My goal was a volume per atom of 20.63 Å³ for Hf2TiSnS8 (Cm), within 0.09 Å³, by adjusting the biaxial strain in the (100) plane. I did the calculations in VASP 6.6.1 at the PBE+D3(BJ) level. I can't choose the setting freely. The runs can be done at -3, -1.5, 0, +1.5 and +3 % and at no other values.

I started at 0 % and got 21.11 Å³. The last result was too high, and since stretching a crystal usually gives it more volume, -3 % was the sensible next setting. That run gave 20.16 Å³.

Following a straight line through the last two results, I expected the target near -1.5 %. So I tried -1.5 %, the nearest setting, and got 20.64 Å³. Close enough to the target, so I stopped here.